For Au (fcc), runs with PBEsol in Elk 10.4.9 search for the pressure that brings the Fermi velocity to 13.41 ×10⁵ m/s, within 0.01 ×10⁵ m/s. At settings other than 0, 3, 6 and 12 GPa, no runs can be done.

At 12 GPa, the first run gives 13.61 ×10⁵ m/s. With the first run at a limit of the range and its value too high, the remaining choices all lie on one side. The run at 6 GPa yields 13.48 ×10⁵ m/s. By a linear estimate, the target lies at about 2.8 GPa. Running at the nearest setting, 3 GPa, yields 13.41 ×10⁵ m/s. The target of 13.41 ×10⁵ m/s is met within the tolerance, and the search is complete after three runs.